This report covers a search among 9 crystals of space group R-3c for a minimum direct gap of 2.968 eV within 0.200 eV. Each candidate is calculated separately with PBEsol+D3(BJ) in SIESTA 5.4.2. For each candidate, the mean nearest-neighbour distance from earlier calculations is as follows.

| candidate | mean nearest-neighbour distance (Å) |
|---|---|
| LaAlO3 | 2.009 |
| In2S3 | 2.550 |
| In2O3 | 2.136 |
| Al2O3 | 1.857 |
| MgSiO3 | 1.692 |
| LiNO3 | 1.439 |
| MgCO3 | 1.456 |
| Ga2O3 | 1.932 |
| MgGeO3 | 1.803 |

Among crystals of space group R-3c, a larger mean nearest-neighbour distance has mostly gone with a smaller minimum direct gap in earlier results, and the search uses this to choose the next candidate. Run 1: LiNO3, 3.210 eV. Above target. The next candidate, MgCO3, has a larger mean nearest-neighbour distance of 1.456 Å and returns 5.500 eV. The value for MgCO3 went the wrong way, which shows that mean nearest-neighbour distance is not all that counts. The search proceeds. Since the result is above target, Ga2O3 is chosen for its larger mean nearest-neighbour distance of 1.932 Å. It gives 2.848 eV. That matches the target of 2.968 eV, so this crystal is the one sought. The search is complete after three runs.